### Finding the biaxial strain in the (0001) plane that gives AlBAsN (R3m) the wanted phonon-limited electron mobility at 300 K

This entry tracks the search for the biaxial strain in the (0001) plane that brings the phonon-limited electron mobility at 300 K of AlBAsN (R3m) to 412 cm²/(V s), within 1 cm²/(V s), using PBEsol calculations in Quantum ESPRESSO 7.5. The mobility also draws on other calculations: HSE06 bands from VASP, and GGA electron–phonon couplings from Quantum ESPRESSO. Keep in mind that results exist only at -3, -2, -1 and 0 %.

At 0 %, the first result is 387 cm²/(V s). At the end of the range, the first run gave a value that is too low. That leaves settings on one side only. Next is -1 %, which gives 403 cm²/(V s).

From the last two runs, a linear estimate gives roughly -1.6 %. The next run is at -2 %, the nearest available, and gives 412 cm²/(V s). This is close enough to the target of 412 cm²/(V s), and the search ends after three runs.